This search looks for the share of In replaced by Ga that brings the lattice parameter a of In2Pt (antifluorite) to 6.378 Å. A deviation of up to 0.001 Å is accepted. All runs use r2SCAN in the unnamed code. Calculations could be carried out at 0, 2.5, 3.85 and 6.25 % and at no other settings.

The starting point is 0 %. It gives 6.404 Å. Since the first setting lies at one end of the range, a result that is too high leaves only one side open. The search moves to 2.5 %. This run gives 6.394 Å. By a linear estimate, the target lies at roughly 6.5 %. The run is made at 6.25 %, the nearest available setting. It returns 6.378 Å. The result falls within the tolerance. In total, the search took three runs.